Problem: from 13 crystals that contain caesium, find a crystal with a volume per atom of 14.111 Å³ (tolerance 1.000 Å³). The volume per atom is computed with PBEsol in VASP for one candidate at a time.

For all candidates the mean atomic mass is known in advance:

```
candidate    structure  mean atomic mass (u)
Cs2CrCl4        I4/mmm                    66
Cs2SbCl6      I4_1/amd                    67
Cs2HgPbBr6      P4/mmm                   115
CsNa3I4          Pm-3m                    89
Cs4SnPb3I12      Im-3m                   140
Cs2BiSbO4           C2                    83
CsNb2InO7       P4/mmm                    50
CsKIBr            P4mm                    95
CsBC7             Amm2                    25
CsTiTlBr6         P3m1                    96
Cs4Au6S5          P31m                   125
Cs2S3           Cmc2_1                    72
Cs2CuPbBr6       Fm-3m                   102
```

Among crystals that contain caesium, earlier results show a common trend: the higher the mean atomic mass, the larger the volume per atom, in most cases. This trend directs the search. The first candidate is Cs4Au6S5. Its volume per atom comes out as 32.224 Å³. A candidate with a lower mean atomic mass should bring the value down. The next one is Cs2S3, whose mean atomic mass is 72 u, and it gives 33.117 Å³. The result for Cs2S3 does not follow the rule of thumb, since it is further from the target. The mean atomic mass is only part of the picture, and the search goes on. Since the value exceeds the target, we turn to a crystal with a lower mean atomic mass, CsBC7 (25 u). Its result is 14.597 Å³. This matches the target of 14.111 Å³ within the tolerance. The crystal sought has been found.